The aim was to find the share of Ge replaced by Si at which ZrAgGe2 (P4/nmm) attained a volume per atom of 17.65 Å³ within 0.05 Å³. Calculations were performed with r2SCAN in VASP. Only the settings 0, 37.5, 62.5, 75 and 100 % were available for the calculations.

At 100 %, the initial run resulted in 17.00 Å³. Since the opening run at an outermost setting fell short of the target, the search continued on the one remaining side, with 62.5 %, which yielded 17.42 Å³. A straight line through the last two runs reached the target at about 42 %. The nearest available setting, 37.5 %, gave 17.68 Å³. This met the target of 17.65 Å³ within the tolerance, completing the search after three runs.